**Which of the crystals of space group P-3m1 has the wanted band gap?**

Our aim was to find a candidate among 8 crystals of space group P-3m1 with a band gap within 0.1 eV of 1.3 eV. The calculations were done one crystal at a time in VASP with PBE0. Before these calculations, the crystal structures had been relaxed with rev-vdW-DF2. For every candidate the mean atomic mass is already known, and we list it here.

```
candidate    mean atomic mass (u)
Sc4PbTe7                    106.7
Sc2Ge2S5                     43.9
GeBi4Te7                    150.1
Sc2Ge2O5                     35.0
Ge2Sb2Te5                   114.1
Sc2Ge2Se3S2                  59.6
Sc2Ge2Se5                    70.0
Sc4CdTe7                     98.8
```

To pick candidates, we used a trend from earlier results for crystals of space group P-3m1. There, a higher mean atomic mass mostly comes with a smaller band gap.

We started with Sc4PbTe7, which gives 1.6 eV.

This is too high, so next we tried a crystal with a higher mean atomic mass: GeBi4Te7, whose mean atomic mass is 150.1 u. It gives 1.3 eV.

So this is the crystal we were looking for.